### Which strain along [0001] under uniaxial stress gives ZrN (NiAs type) the right volume per atom

At which strain along [0001] under uniaxial stress does ZrN (NiAs type) reach a volume per atom of 11.739 Å³, within 0.007 Å³? We answer that by running PBEsol calculations in Quantum ESPRESSO. Keep in mind that the choices are -1, -0.5, 0, +0.5 and +1 %. We can't do a run at any other setting.

We start at 0 % and get 11.777 Å³.

The value so far is too high, and we know that stretching a crystal usually gives it more volume. That points us to −1 %, which gives 11.705 Å³.

From a straight line through the last two runs, the target should be around −0.53 %. We run at −0.5 %, the nearest available setting, and get 11.741 Å³.

This result meets the target within the tolerance, and with three runs made, we're finished.

Here are all the runs from above, in the order we did them.

| strain (%) | volume per atom (Å³) |
|---|---|
| 0 | 11.777 |
| −1 | 11.705 |
| −0.5 | 11.741 |